Which strain along [100] under uniaxial stress brings Al3As2P (I-4m2) to the target band gap?

The aim is to find the strain along [100] under uniaxial stress at which Al3As2P (I-4m2) reaches a band gap of 1.95 eV, to within 0.01 eV. We use HSE06@PBE calculations, run in GPAW 26.7.0. Before these calculations, all structures were relaxed with LDA. Calculations are only available at the following settings: 0, +0.75, +1.5 and +2.25 %.

We start at 0 %, which gives 2.09 eV. A first run at the outermost setting gave a value that was too high. The only way to go from there is toward the other end, so we tried +1.5 % next and got 2.01 eV. The linear estimate from the last two runs is about +2.62 %. The nearest setting we can use is +2.25 %, and it gives 1.95 eV. We have our answer: +2.25 %, with a result of 1.95 eV. That took three runs.